The task is to find, among 10 crystals of space group Imm2, a crystal with a density of 19.17 g/cm³, give or take 0.60 g/cm³. Calculations with PBEsol, carried out in the unnamed code, are made for one candidate after another.

The mean atomic mass is already known for every candidate, and the table below lists it.

| candidate | mean atomic mass (u) |
|---|---|
| TaTe | 154 |
| BaS | 85 |
| PbTe | 167 |
| Au | 197 |
| KCaInWO6 | 47 |
| HgSb | 161 |
| Ir | 192 |
| LiTi2O4 | 24 |
| MoBi | 152 |
| V4GeS8 | 41 |

Since earlier results for crystals of space group Imm2 show that a higher mean atomic mass mostly goes with a higher density, the mean atomic mass of each candidate serves as a guide in choosing which one to try.

We start with V4GeS8, for which the calculation gives 4.11 g/cm³. The result falls short of the target. We therefore choose Au, with its higher mean atomic mass of 197 u, and the calculation gives 19.11 g/cm³. This is within the tolerance around the target of 19.17 g/cm³, so the crystal sought has been found.